To find which of 9 crystals of space group Pmmm comes within 0.300 g/cm³ of a density of 12.717 g/cm³, I ran PBE in VASP for one candidate at a time.

The mean atomic mass of each candidate is already known and is listed below.

| candidate | mean atomic mass (u) |
|---|---|
| SrCuSO | 49.8 |
| LiGeB4 | 20.5 |
| HfGeO4 | 52.5 |
| Ti2TaVSi4 | 55.0 |
| CdSb | 117.1 |
| Ti4Al7Rh | 40.3 |
| HfTiMo2O8 | 45.5 |
| AuPd3Pt | 142.3 |
| BaSrZrSnO6 | 53.1 |

For crystals of space group Pmmm, earlier results show a higher density mostly in those with a higher mean atomic mass. The search follows this.

For HfTiMo2O8, the first candidate, the result is 6.449 g/cm³. The value is too low, so a higher mean atomic mass is needed. CdSb, at 117.1 u, gives 7.106 g/cm³. Too low. I moved to a higher mean atomic mass with AuPd3Pt (142.3 u), which gives 14.920 g/cm³. The search is done and did not find the crystal. Judging from the rule and the three runs made, it should have a mean atomic mass between 117.1 u and 142.3 u, and none of the candidates not yet tried lies between those values. Of what was computed, AuPd3Pt came closest at 14.920 g/cm³.